Searching among crystals of four elements for a chosen longitudinal speed of sound

Calculations with PET-OMat-S+D3(BJ) in UPET, made one candidate at a time, are used to find which of 13 crystals of four elements reaches a longitudinal speed of sound of 5.509 km/s, within 0.100 km/s.

Earlier calculations already give the volume per atom of each candidate, as the table below shows.

| candidate | structure | volume per atom (Å³) |
|---|---|---|
| Al5Ga3Sb2As6 | Cm | 24.26 |
| Al3SbAsP | Cm | 23.76 |
| MgCd4TeS4 | I-4m2 | 26.26 |
| Sc4CdAs4S | R3m | 27.21 |
| AlGaB2N4 | Cm | 8.29 |
| Al2Ga5InP8 | Cm | 20.85 |
| Sc2AlIn3N6 | P2/m | 11.54 |
| K2MgFeF6 | C2/m | 13.78 |
| Zn3BeSeS3 | R3m | 18.69 |
| MgCd2Te2Se | P3m1 | 31.93 |
| BeCd2Te2Se | P3m1 | 28.08 |
| Li2WSnO6 | R3 | 10.60 |
| AlGaInN3 | C2/m | 10.15 |

Earlier results for crystals of four elements show that those with a larger volume per atom mostly have a lower longitudinal speed of sound, which helps to guide the choice. First up is BeCd2Te2Se: its longitudinal speed of sound comes out at 3.499 km/s. That is too low, so the next candidate should have a smaller volume per atom: Zn3BeSeS3, with 18.69 Å³. It gives 5.484 km/s. That settles it: this is the crystal that meets the target of 5.509 km/s.